**Identifying a crystal among crystals of space group Pmn2_1 that contain oxygen with a required volume per atom**

Which of 8 crystals of space group Pmn2_1 that contain oxygen has a volume per atom of 11.1 Å³, within 0.1 Å³? The volume per atom is calculated for one candidate at a time with r2SCAN in VASP.

The candidates and their mean atomic mass, which is already known, are given below.

| candidate | mean atomic mass (u) |
|---|---|
| LiYTi2O6 | 28.8 |
| TiWO5 | 44.5 |
| LaIn2BiO6 | 67.4 |
| LaTi2AlO6 | 35.8 |
| MgZnO2 | 30.4 |
| HfSnO4 | 60.2 |
| LaAlBi2O6 | 68.0 |
| NbMoO4 | 42.1 |

For crystals of space group Pmn2_1 that contain oxygen, previous results indicate that the volume per atom is mostly larger where the mean atomic mass is higher. The choice of candidates is guided accordingly.

The first candidate is LaAlBi2O6, with a volume per atom of 15.5 Å³. Being too high, the last result points to a lower mean atomic mass. LiYTi2O6, with 28.8 u, is calculated next and gives 10.8 Å³. A linear estimate places the target at a mean atomic mass of about 31.3 u. The closest remaining choice, MgZnO2 with 30.4 u, returns 11.8 Å³. For the target of 11.1 Å³, the mean atomic mass should lie between 28.8 u and 30.4 u, according to the results obtained and the rule applied throughout the search. No untried candidate falls within that window, and the search therefore ends here without a result. The closest value, 10.8 Å³, was found for LiYTi2O6.